Selection of a crystal by refractive index from crystals that contain scandium

The target was a refractive index of 1.99, within 0.02, among 9 crystals that contain scandium. Calculations used PBE in VASP 6.6.1, one candidate at a time.

The table below records the band gap of each candidate, taken from earlier calculations.

| candidate | structure | band gap (eV) |
|---|---|---|
| ScGaBi2O6 | R3 | 3.031 |
| LaScAs2O8 | I-4m2 | 3.326 |
| MgSc4ZnO8 | F-43m | 3.510 |
| Sc2CdS4 | I-4 | 2.365 |
| ScInSiGeO7 | P1 | 3.144 |
| ScAl2GaN4 | Cm | 2.912 |
| LiScF4 | R-3m | 5.886 |
| ScAl5N6 | R32 | 2.759 |
| Sc2ZnO4 | spinel | 2.961 |

The choice of candidates followed a trend seen in earlier results for crystals that contain scandium: where the band gap was larger, the refractive index was mostly lower.

1. The first calculation, for ScGaBi2O6, returned 2.46.
2. Since the value exceeded the target, LiScF4 was chosen for its larger band gap of 5.886 eV. Its result was 1.58.
3. Since the value fell short of the target, LaScAs2O8 was chosen for its smaller band gap of 3.326 eV. Its result was 1.98.

Target met by LaScAs2O8: 1.98, after three runs.